A target elastic constant C33 among crystals that contain cadmium

Which of these 9 crystals that contain cadmium has an elastic constant C33 of 95.98 GPa, give or take 3.00 GPa? We go through them one by one, computing the elastic constant C33 with PBEsol in VASP. Earlier calculations provide the volume per atom for all of the candidates, collected in this table:

| candidate | structure | volume per atom (Å³) |
|---|---|---|
| AlCd2CuTe4 | I-42m | 30.394 |
| Mg3Cd3Se5S | P3m1 | 26.590 |
| Zn3CdO4 | I-42m | 12.823 |
| Cd2GeO4 | I-42d | 14.382 |
| CdPbSe2 | R-3m | 25.252 |
| CdAs2 | I4_122 | 24.668 |
| ZnCd2TeS2 | P3m1 | 25.777 |
| Be2Cd3Se4S | I-4m2 | 22.546 |
| Be3Cd3Se5S | P3m1 | 21.712 |

Earlier results for crystals that contain cadmium show that a larger volume per atom mostly goes with a lower elastic constant C33, and we use that to pick the next candidate. First up is Zn3CdO4, which gives 149.34 GPa. The value lies above the target. A crystal with a larger volume per atom should help, so Be2Cd3Se4S (22.546 Å³) is next, giving 96.59 GPa. So the search stops here, since this crystal is the one we were after, found after two runs.